## Ga5InN6 (Pm): the share of Ga replaced by Al required for a given lattice parameter a

The question was at which share of Ga replaced by Al the lattice parameter a of Ga5InN6 (Pm) reaches 5.5707 Å, within 0.0060 Å. It was answered by calculations with PET-MAD-S 1.6 in UPET. No runs can be made at settings other than 0, 40, 60, 80 and 100 %.

A value of 5.6201 Å was obtained from the first run, at 0 %. Since the first run already used an extreme setting and its value came out too high, the search could only continue in one direction. The next run was made at 60 %, which gave 5.5423 Å. A straight line through the last two results gives about 38 % for the target. The nearest available setting is 40 %, which gave 5.5703 Å. The tolerance is met by this value, so the search was concluded.